Using LAMMPS and EAM, the Debye temperature of 14 crystals that contain iron is calculated one candidate at a time until a value of 343.4 K within 5.0 K is found. Values of mean nearest-neighbour distance from earlier calculations are available for all candidates. They are given below.

\begin{tabular}{lrr}
\hline
candidate & structure & mean nearest-neighbour distance (Å) \\
\hline
FeCoNi2 & R-3m & 2.504 \\
FeNi7 & Fm-3m & 2.494 \\
Fe5Cu3 & I4/mmm & 2.555 \\
Fe7Pd6Pt & P4/mmm & 2.641 \\
FeCo2Ni & P2/m & 2.505 \\
Fe3CoNiPd & Cm & 2.535 \\
Fe9CoPdPt & Pm & 2.460 \\
Fe7Co4Ni3 & Pm & 2.510 \\
FeCo2Pt & Pmm2 & 2.499 \\
FeNi2Pt & Cmmm & 2.521 \\
Fe2PdPt & I4/mmm & 2.619 \\
Fe5Co6Pt & Pmmm & 2.440 \\
Fe3CoPt2 & P3m1 & 2.524 \\
TaFe3 & Fm-3m & 2.504 \\
\hline
\end{tabular}

Earlier results for crystals that contain iron show that those with a larger mean nearest-neighbour distance mostly have a lower Debye temperature. For crystals that contain iron, this is used to guide the choice.

The Debye temperature of Fe3CoPt2, taken first, comes out as 263.1 K. A smaller mean nearest-neighbour distance is sought because the last value is too low. The candidate Fe9CoPdPt (2.460 Å) is taken and gives 410.4 K. A linear estimate from the last two results places the target at a mean nearest-neighbour distance near 2.489 Å. The closest remaining candidate is FeNi7, at 2.494 Å, which yields 445.2 K. For FeNi7, the result departs from the target, against the expected tendency. This shows that more than the mean nearest-neighbour distance is involved. The search proceeds. With the result too high, FeNi2Pt is calculated next, as its mean nearest-neighbour distance of 2.521 Å is larger. The value obtained is 307.4 K. The last two results, joined by a straight line, point to a mean nearest-neighbour distance of about 2.514 Å. The candidate Fe7Co4Ni3, with 2.510 Å, lies closest and gives 344.0 K. The crystal sought is thereby found, and no further candidates are examined.